### Searching crystals that contain sulfur for a target longitudinal speed of sound

Target: a longitudinal speed of sound of 3.696 km/s, within 0.100 km/s, among 15 crystals that contain sulfur. Candidates are computed one by one using SevenNet-l3i5 in SevenNet. Each candidate with its known mean atomic mass:

| candidate | mean atomic mass (u) |
|---|---|
| Ba3PbS2O10 (Cm) | 52.71 |
| CdCS3 (R-3c) | 44.12 |
| Ba8S7O (P-3m1) | 83.69 |
| MgHg2SeS2 (P3m1) | 94.76 |
| AlInS3 (P6_3/mmc) | 47.60 |
| LiSiBS4 (I-4) | 24.87 |
| Zn3Te2S (I-4m2) | 80.57 |
| Zn4TeSe2S (P-42m) | 72.39 |
| ZnCdHgS3 (Imm2) | 79.09 |
| Mg2Cd2SeS3 (Cm) | 56.07 |
| Zr2S3O (Pmc2_1) | 49.10 |
| Cd6TeSe2S3 (Cm) | 88.02 |
| Mg3Se2S (Imm2) | 43.82 |
| Mg2TeS (P4/mmm) | 52.07 |
| AlAgTeS (P1) | 73.63 |

The choice is guided by earlier results for crystals that contain sulfur: where the mean atomic mass is higher, the longitudinal speed of sound is mostly lower.

The first candidate is AlInS3, with a longitudinal speed of sound of 5.600 km/s. Since the value is too high, we pick Cd6TeSe2S3 with its higher mean atomic mass (88.02 u) and obtain 3.609 km/s. The target, 3.696 km/s, is met within tolerance, so the search ends with this crystal after two runs.